This section describes a search for the pressure that brings the band gap of CO2 (Pnma) to 6.459 eV, within a tolerance of 0.007 eV. All runs used LDA in GPAW 26.7.0. The geometries entering these calculations come from a prior relaxation with HSE06+D3. Only the settings 0, 1, 1.5 and 2 GPa are accessible in these calculations.

Starting at 0 GPa, we obtain 6.359 eV. Because the first run was made at an extreme setting and its value came out too low, the search can move in one direction only. With 1 GPa, the result is 6.428 eV. The linear estimate based on the last two runs is about 1.45 GPa. At 1.5 GPa, the nearest setting available, the result is 6.462 eV. This is within the tolerance of the target, and the search ends here.